## Searching crystals of space group P6_3/mmc for a wanted maximum zone-centre phonon frequency without LO shift

In this part we want to find which of 13 crystals of space group P6_3/mmc has a maximum zone-centre phonon frequency without LO shift of 740.7 cm⁻¹, within 20.0 cm⁻¹. The maximum zone-centre phonon frequency without LO shift is calculated for one candidate at a time with PBE in VASP 6.6.1.

Here are the mean nearest-neighbour distances of all the candidates, as found in earlier calculations.

| candidate | mean nearest-neighbour distance (Å) |
|---|---|
| LiAlO2 | 1.8084 |
| Na2Pt | 2.9260 |
| LiAlC | 2.1957 |
| CuScO2 | 1.9174 |
| WP2 | 2.2604 |
| SrPtAs | 2.7764 |
| LiGaC | 2.2180 |
| YAgO2 | 2.1261 |
| AlAuSe2 | 2.4691 |
| Zn2In2O5 | 2.0433 |
| AlInO3 | 1.9582 |
| LiNbS2 | 2.5158 |
| SrAuBi | 3.0839 |

To pick candidates, we used a trend from earlier results for crystals of space group P6_3/mmc. There, a larger mean nearest-neighbour distance mostly comes with a lower maximum zone-centre phonon frequency without LO shift.

We started with LiNbS2, which gives 443.8 cm⁻¹. This is lower than we want, so we went to Zn2In2O5, whose mean nearest-neighbour distance of 2.0433 Å is smaller. We get 649.2 cm⁻¹. From a straight line through the last two results, the target lies at a mean nearest-neighbour distance of about 1.8328 Å. The nearest candidate left is LiAlO2, with 1.8084 Å, giving 947.5 cm⁻¹. Following a straight line through the last two points, the target should be at a mean nearest-neighbour distance of roughly 1.9712 Å. AlInO3 (1.9582 Å) is the closest remaining candidate, and it gives 738.1 cm⁻¹. That is close enough, so this is the one.